## Matching a target bulk modulus within a set of crystals that contain hafnium

Among 8 crystals that contain hafnium, we look for one with a bulk modulus of 251.3 GPa, within 3.0 GPa, calculating the bulk modulus with PET-OMat-S in UPET 0.3.1 for one candidate at a time.

We start from the volume per atom values of the candidates, which earlier calculations have already provided.

| candidate | structure | volume per atom (Å³) |
|---|---|---|
| HfTi2NbO8 | C222 | 12.911 |
| ZrHfN2 | P-3m1 | 11.894 |
| HfTi2CN2 | Immm | 10.612 |
| Hf4Nb2C3N3 | Pm | 11.813 |
| HfTaNb4N6 | P3m1 | 11.154 |
| HfCr2AlN4 | P2/m | 9.525 |
| Hf3Co3Si2Ge | P-6 | 14.706 |
| ZrHfTiN3 | C2/m | 11.195 |

Earlier work on crystals that contain hafnium shows that their volume per atom and bulk modulus mostly move in opposite directions: a larger volume per atom tends to mean a lower bulk modulus. This informs our choice.

We begin with HfTi2NbO8, whose bulk modulus comes out at 177.0 GPa. To bring the result up, we pick a crystal with a smaller volume per atom, namely HfCr2AlN4 (9.525 Å³), and obtain 256.4 GPa. To bring the result down, we pick a crystal with a larger volume per atom, namely HfTaNb4N6 (11.154 Å³), and obtain 263.8 GPa. The result for HfTaNb4N6 moved away from the target, against the rule of thumb, so the volume per atom is not all that matters here. We continue the search. Being above the target, this calls for a candidate with a larger volume per atom. Hf4Nb2C3N3, at 11.813 Å³, gives 251.2 GPa. This is close enough to 251.3 GPa to satisfy the tolerance, and we take this crystal as the result.